To find the strain along [010] under uniaxial stress that brings the transverse strain of GaIn2Te2Se (Immm) to -0.5 % (within 0.1 %), a series of PET-MAD-S 1.6 calculations was run in UPET. Runs are available only at -3, -1.5, +1.5 and +3 %.

The first run, at -3 %, gives 0.6 %.

The value so far is too high. Since a crystal that is stretched in one direction usually shrinks across it, the next run moves to -1.5 %, which gives 0.3 %.

The next setting comes from a straight line through the last two runs, which hits the target at roughly +2.5 %. Nearest available is +3 %, with -0.5 %.

That meets the target: at +3 %, the result is -0.5 %, after three runs in total.